The pressure is sought at which Si3Ge7 (R3m) has a lattice parameter c of 49.213 Å, within 0.020 Å, using calculations with GFN1-xTB in tblite. Runs could be performed at 0, 0.5, 1 and 2 GPa and at no other settings.

Starting at 0 GPa, the result is 49.638 Å. The value so far is too high. Since pressure usually shortens the lattice parameters, the next setting is 0.5 GPa, which gives 49.527 Å. Drawn through the last two runs, a straight line meets the target at about 1.91 GPa. The next run is at 2 GPa, the nearest setting, and gives 49.217 Å. The search thus ends after three runs, the target of 49.213 Å being met within the tolerance.

Each run described above appears in the table below, in the order carried out.

| pressure (GPa) | c (Å) |
|---|---|
| 0 | 49.638 |
| 0.5 | 49.527 |
| 2 | 49.217 |